**Picking a crystal by transverse speed of sound from among crystals that contain barium**

Let's find a crystal among 11 crystals that contain barium whose transverse speed of sound is 2.73 km/s, within 0.09 km/s. We run the unnamed code with r2SCAN on one candidate at a time. We don't have to calculate the mean atomic mass. It is already known for all candidates:

| candidate | structure | mean atomic mass (u) |
|---|---|---|
| BaSrZrTiO6 | F-43m | 46 |
| Ba2Fe2H2Se2O | I4/mmm | 62 |
| BaTaO3 | cubic perovskite | 73 |
| Ba3Na3BiP2 | P-6 | 84 |
| BaCuGe3 | Fmm2 | 84 |
| BaZrO3 | cubic perovskite | 55 |
| Ba2SrF6 | P-3m1 | 53 |
| BaNb2O6 | P-31m | 47 |
| BaNa2CdSb2 | Pmc2_1 | 90 |
| BaSrBiCl | P4/mmm | 117 |
| BaCaW2O8 | I-4 | 56 |

Among crystals that contain barium, earlier results show that a higher mean atomic mass mostly comes with a lower transverse speed of sound. This guides which candidate we try next.

1. We start with BaCaW2O8, and its transverse speed of sound comes out as 2.14 km/s.
2. This is below the target. The next crystal is BaSrZrTiO6, whose mean atomic mass of 46 u is lower. It gives 4.29 km/s.
3. From the last two results, a straight line says we need a mean atomic mass of roughly 53 u. Among the remaining crystals, Ba2SrF6 is nearest with 53 u. Its result is 2.40 km/s.
4. As the result falls short of the target, BaNb2O6, with a lower mean atomic mass of 47 u, is calculated next and gives 2.68 km/s.

This result is close enough to 2.73 km/s, which makes it the crystal we were after.